## Searching over the biaxial strain in the (001) plane for a wanted volume per atom in LaTi2AgO6 (P4/mmm)

At which biaxial strain in the (001) plane does the volume per atom of LaTi2AgO6 (P4/mmm) reach 11.982 Å³, within 0.030 Å³? Calculations with MACE-MPA-0+D3(BJ) in MACE 0.3.16 should answer this. Only a fixed set of settings can be run here: 0, +1.2, +2.4 and +3.6 %.

The first run, at 0 %, gives 11.832 Å³. So far the result is too low. We know that stretching a crystal usually gives it more volume. That points to +1.2 %, which gives 11.996 Å³.

This meets the target, and we stop. By interpolation between the runs, the exact target of 11.982 Å³ would lie at about +1.10 %.